### Determination of the strain along [001] under uniaxial stress required for a target minimum direct gap in Zr2SiGeO8 (I-4)

The minimum direct gap of Zr2SiGeO8 (I-4) was calculated with Quantum ESPRESSO 7.5 at the LDA level for several values of the strain along [001] under uniaxial stress, until a value of 4.03 eV was reached within 0.01 eV. Prior to these calculations, all structures were relaxed at the PBEsol level. Runs can be performed only at the settings -3.6, -2.4, -1.2 and 0 %, and no intermediate values are accessible.

The search was started at 0 %, where 4.19 eV was found.

The first run sat at the edge of the available settings and exceeded the target. The search therefore moved inward to -2.4 %, where the result was 4.09 eV.

A straight line through the last two runs reaches the target at about -3.8 %. The nearest available setting, -3.6 %, gave 4.03 eV.

With this value, the target is reproduced within the tolerance, and the search was terminated.